A crystal with a chosen maximum zone-centre phonon frequency without LO shift among crystals that contain cadmium

Finding which of the 12 crystals that contain cadmium has a maximum zone-centre phonon frequency without LO shift of 141.06 cm⁻¹, within 10.00 cm⁻¹, meant calculating the candidates one after the other, which I did with PET-OMat-S in UPET 0.3.1.

Below is a table of the candidates with their mean atomic mass, known in advance.

| candidate | structure | mean atomic mass (u) |
|---|---|---|
| CdRhGe3 | I4mm | 86.6 |
| Zn4CdSe3S2 | I-4m2 | 67.5 |
| Cd2WGeO6 | R3 | 57.7 |
| Rb2HfCdSe4 | P-6m2 | 97.2 |
| ZnCdF4 | I4_1/a | 42.3 |
| Ga2CdS4 | Cccm | 54.3 |
| Cd4SnSe5 | I4/mmm | 96.3 |
| ZnCd5Te4Se2 | P3m1 | 108.0 |
| Mg2Cd3TeSe4 | Cm | 82.9 |
| ZnCd7Se8 | P3m1 | 92.8 |
| Cd4Te2SeS | Pm | 102.0 |
| Cd2PbTe3 | P3m1 | 135.8 |

For crystals that contain cadmium, earlier results show the mean atomic mass and maximum zone-centre phonon frequency without LO shift mostly move in opposite directions: where the mean atomic mass is higher, the maximum zone-centre phonon frequency without LO shift is mostly lower. That guided the choice.

1. The first candidate was ZnCd7Se8, with a maximum zone-centre phonon frequency without LO shift of 205.56 cm⁻¹.
2. This was too high, which called for a higher mean atomic mass. I chose Cd4Te2SeS at 102.0 u, and the result was 242.37 cm⁻¹.
3. Cd4Te2SeS did not behave as the rule of thumb suggested and moved the result away from the target. Evidently the mean atomic mass is not the whole story, and I kept going. Being too high, the result pointed to a crystal with a higher mean atomic mass. That was ZnCd5Te4Se2, at 108.0 u, with a result of 178.83 cm⁻¹.
4. To bring the value down, the next candidate needed a higher mean atomic mass, so I took Cd2PbTe3 (135.8 u), which gave 135.37 cm⁻¹.

That makes this crystal the one being looked for, and the search stops here.